## The density of crystals of two elements and the search for a target value

We want to find which of 9 crystals of two elements has a density of 8.83 g/cm³, within 0.30 g/cm³. We calculate the density for one candidate at a time with revPBE+D4 in GPAW. We already know the mean atomic mass of all candidates, as the following table shows.

| candidate | structure | mean atomic mass (u) |
|---|---|---|
| NbB2 | P6/mmm | 38.2 |
| Cu3Au | Cu3Au type | 96.9 |
| PdTe2 | CdI2 type | 120.5 |
| PtSe2 | CdI2 type | 117.7 |
| BeS | zinc blende | 20.5 |
| ReB2 | P6_3/mmc | 69.3 |
| SnS2 | CdI2 type | 60.9 |
| PtS2 | CdI2 type | 86.4 |
| CuI | zinc blende | 95.2 |

Earlier results for crystals of two elements show that those with a higher mean atomic mass mostly have a higher density. I use this to guide the choice.

Our first calculation treats BeS and gives a density of 2.45 g/cm³. With the result below the target, we turn to a higher mean atomic mass. The candidate PtS2 has a mean atomic mass of 86.4 u and gives 8.67 g/cm³. That is close enough to 8.83 g/cm³, and the search ends with this crystal.